## Search among crystals that contain molybdenum for a given effective hole mass

Task: find, among 9 crystals that contain molybdenum, a crystal whose effective hole mass is 1.01 mₑ (tolerance 0.01 mₑ). Method: PBEsol, program: GPAW, one candidate per run. The crystal structures had been relaxed with PBE+D3(BJ) beforehand.

Earlier calculations give the band gap for each candidate, as listed below.

| candidate | structure | band gap (eV) |
|---|---|---|
| WMoSe2S2 | Cm | 0.8 |
| WMo3SeS7 | P3m1 | 0.5 |
| MoSe2 | P6_3/mmc | 0.7 |
| Mo2SeS3 | P3m1 | 0.6 |
| Mo2TeSe2S | P3m1 | 0.3 |
| Mo4SeS7 | Cm | 0.7 |
| MoSeS | P-6m2 | 0.6 |
| MoTeSe | R3m | 0.5 |
| WMoTe2Se2 | P-6m2 | 0.6 |

For crystals that contain molybdenum, earlier results indicate that the effective hole mass is mostly smaller where the band gap is larger. The choice of candidates follows this trend.

The first candidate is WMoSe2S2. Its effective hole mass comes out at 0.78 mₑ.

To raise the result, Mo2SeS3 is taken next, with a smaller band gap of 0.6 eV. It gives 0.78 mₑ.

The value is below the target. The next candidate, Mo2TeSe2S, has a smaller band gap of 0.3 eV and yields 1.01 mₑ.

This is the crystal that was looked for. The search took three runs.